**Selecting from crystals that contain gallium by elastic constant C11**

Which of 10 crystals that contain gallium has an elastic constant C11 of 408.9 GPa, within 10.0 GPa? The elastic constant C11 is calculated for one candidate at a time with MACE-MPA-0 in MACE 0.3.16. Listed below is the mean nearest-neighbour distance for each candidate, as found in earlier calculations.

| candidate | structure | mean nearest-neighbour distance (Å) |
|---|---|---|
| ScGaBi2O6 | R-3 | 2.1119 |
| GaRu3Ge2 | P6/mmm | 2.5539 |
| TaNbGa2O8 | I-4m2 | 1.8625 |
| Ga2CO | P3m1 | 1.9782 |
| Sc3GaN | Pm-3m | 2.3718 |
| Al3Ga4InSb8 | P3m1 | 2.6928 |
| GaAuGeTe4 | I-4 | 2.6755 |
| Sc5Ga2N7 | R-3m | 2.2082 |
| Ga3In4As5P2 | R3m | 2.5431 |
| GaIn3Cd2O8 | R-3m | 2.1251 |

Since earlier results for crystals that contain gallium show a lower elastic constant C11 mostly where the mean nearest-neighbour distance is larger, the candidates are chosen with this in mind.

The search begins with Sc3GaN, which gives 214.2 GPa.

This is too low, so a crystal with a smaller mean nearest-neighbour distance comes next: TaNbGa2O8, whose mean nearest-neighbour distance is 1.8625 Å. It gives 411.5 GPa.

This is the crystal that was looked for, and the search ends here.